The 16 crystals of space group P2/m considered here are calculated one at a time with PBE in VASP 6.6.1, until one gives a density of 3.7 g/cm³ within 0.3 g/cm³. The candidates and their known mean atomic masses are listed here.

| candidate | mean atomic mass (u) |
|---|---|
| BaSrSb4O12 | 50 |
| MnCoBi4 | 158 |
| Li2VAlO4 | 19 |
| YScO3 | 36 |
| Sc4Fe3CoRh4 | 68 |
| Zr2HfN2 | 78 |
| TaSbS5 | 66 |
| Al4InPb | 72 |
| VCrW2N4 | 66 |
| WMoN | 98 |
| Ta3NbO8 | 64 |
| ZnCdPb6Se8 | 128 |
| HfZn4SnO8 | 49 |
| Hf2TiVO8 | 49 |
| FeNiO2 | 37 |
| ZrMo3N4 | 54 |

Earlier results for crystals of space group P2/m show that those with a higher mean atomic mass mostly have a higher density. This guides the choice of candidate.

The first candidate is FeNiO2, with a density of 6.3 g/cm³.

The value lies above the target, so Li2VAlO4, whose mean atomic mass of 19 u is lower, is calculated next, giving 3.7 g/cm³.

The result falls within the tolerance of the target, so this is the crystal being sought.